Which of 11 crystals that contain selenium has a maximum zone-centre phonon frequency without LO shift of 168.24 cm⁻¹, within 8.00 cm⁻¹? The maximum zone-centre phonon frequency without LO shift is calculated with MACE-MPA-0 in MACE, one candidate at a time.

Each candidate comes with a known mean atomic mass:

```
candidate    structure  mean atomic mass (u)
NaLiAl2Se4      C222_1                 49.97
MnZn5Te4Se2         Cm                 87.52
CdPb6Se7          R-3m                136.31
Pb5Se3S2          C2/m                133.70
Ge4Te3Se        P4/mmm                 94.04
MgCd2SeS2         P3m1                 65.37
Ge2SeS            R-3m                 64.07
Zn3SeO2           Imm2                 51.18
ZnCd2Se2S        I-4m2                 80.03
Mg5ZnSe6        P4/mmm                 55.06
Ge3Sn2Te4Se        R3m                104.47
```

Among crystals that contain selenium, a higher mean atomic mass mostly goes with a lower maximum zone-centre phonon frequency without LO shift, according to earlier results. The choice of candidate follows this. Calculated first, MgCd2SeS2 gives a maximum zone-centre phonon frequency without LO shift of 325.62 cm⁻¹. Since the value is too high, Pb5Se3S2 follows, with its higher mean atomic mass of 133.70 u. The result is 190.27 cm⁻¹. Too high, so the search moves to a higher mean atomic mass. CdPb6Se7, at 136.31 u, gives 174.67 cm⁻¹. It is therefore the crystal that was sought, and no further candidates need checking.